At which biaxial strain in the (100) plane does the volume per atom of NiCu3 (Cmmm) come to 10.904 Å³, within 0.030 Å³? Calculations with PBEsol, run in VASP, are used to find out. The settings open to calculation are limited to -2.4, -1.2, 0, +1.2 and +2.4 %.

The first run, at 0 %, gives 11.045 Å³. At this stage the result is too high. It is known that stretching a crystal usually gives it more volume, so the search moved to -2.4 %, which gave 10.781 Å³. A linear estimate from the last two runs puts the target at roughly -1.3 %. The closest setting available is -1.2 %, and it gives 10.908 Å³. This meets the target within the tolerance, so the search is complete after three runs.